## A target effective hole mass among sheets that contain chlorine

Of 10 sheets that contain chlorine, one is sought whose effective hole mass is 5.94 mₑ, within 0.07 mₑ. Runs use PBE+D3(BJ) in GPAW, one candidate after another. Each candidate has a known minimum direct gap from earlier calculations. They are as follows.

```
candidate               form  minimum direct gap (eV)
CdCl2           single layer                    3.967
GaTeCl              2 layers                    2.282
Cd2I3Cl         single layer                    2.253
TiPbCl6             2 layers                    1.962
CaClF           single layer                    3.740
Al2Cu2Bi2S3Cl8  single layer                    1.375
MgCl2               3 layers                    5.844
AlGaCl6             2 layers                    3.876
CuTe2Cl         single layer                    1.040
YCl3            single layer                    4.984
```

For sheets that contain chlorine, earlier results link a larger minimum direct gap with a larger effective hole mass in most cases. That trend steers the choice of candidate. The first candidate is YCl3, with an effective hole mass of 1.60 mₑ. The result falls short. Choosing a larger minimum direct gap leads to MgCl2 (5.844 eV), which gives 5.92 mₑ. Having found the crystal that meets the target, the search stops after two runs.